Goal of this workflow: among 15 crystals that contain fluorine, find one whose electronic permittivity is within 0.08 of 2.71. The candidates are calculated one at a time in Quantum ESPRESSO at the PBE level. Before these calculations, the crystal structures had been relaxed with PBEsol. The table below lists the minimum direct gap of each candidate, taken from earlier calculations.

```
candidate	minimum direct gap (eV)
AgHF2 (R-3m)	1.592
K2NaAlF6 (Fm-3m)	7.178
Cs2BrF (Heusler)	4.967
BeF2 (P3_121)	8.666
K2HF (P4/mmm)	4.110
BeF2 (P6_222)	8.275
LaH2F (P6/mmm)	2.485
KZnF3 (cubic perovskite)	5.623
NaHF2 (R-3m)	7.211
BaF2 (fluorite)	6.950
BeF2 (rutile)	9.139
RbCdF3 (cubic perovskite)	4.742
SrF2 (fluorite)	7.164
Ag2SiF6 (Fm-3m)	2.761
HfNF (half-Heusler)	4.274
```

Among crystals that contain fluorine, a larger minimum direct gap has mostly gone with a lower electronic permittivity in earlier results, and the search uses this to choose candidates.

1. To begin, we calculate BeF2 (rutile) and obtain 2.31.
2. That is too low, so we move to a crystal with a smaller minimum direct gap: BeF2 (P6_222), at 8.275 eV. It gives 1.75.
3. This did not go as the rule of thumb suggested: BeF2 (P6_222) took us further from the target, so there is more to it than the minimum direct gap. We need to go up, so we try KZnF3, whose minimum direct gap of 5.623 eV is smaller. The calculation gives 2.37.
4. A straight line through the last two results puts the target at a minimum direct gap of about 4.169 eV. Of the candidates left, K2HF comes nearest with 4.110 eV, and it gives 2.35.
5. For K2HF, the value went the wrong way despite the rule of thumb. The minimum direct gap does not tell the whole story. We need to go up, so we try Ag2SiF6, whose minimum direct gap of 2.761 eV is smaller. The calculation gives 2.66.

This crystal meets the target within the tolerance. The search took five runs in total.